## How the strain along [1-100] under uniaxial stress can bring BiFeO3 (R3c) to a wanted mean nearest-neighbour distance

The aim of this part is to find the strain along [1-100] under uniaxial stress at which the mean nearest-neighbour distance of BiFeO3 (R3c) reaches 1.998 Å, to within 0.001 Å, using PBEsol calculations in VASP. Only the settings -3, -2, -1 and 0 % were available for the runs.

The first run, at 0 %, gives 2.011 Å. It is known that stretching a crystal usually moves its atoms apart. As the current value was too high, this pointed towards −1 %, and that run returned 2.007 Å. Drawing a straight line through the last two results, the target would be reached at about −3.3 %. The closest setting available is −3 %, and it gives 1.999 Å. With 1.999 Å at −3 %, the target of 1.998 Å is met, and the search was completed in three runs.